You wanted to know at which pressure TiRuS4 (Cmmm) has a lattice parameter a of 7.773 Å, to within 0.009 Å. I ran PBEsol in Quantum ESPRESSO 7.5 at several settings to find out. Runs are possible at 0, 2.5, 5, 7.5 and 10 GPa and at no setting in between.

At 0 GPa, the first result was 7.834 Å.

With the current value too high, and given that pressure usually shortens the lattice parameters, the sensible next step was 2.5 GPa. It produced 7.778 Å. With that, the target of 7.773 Å is met within the tolerance, and the search is done.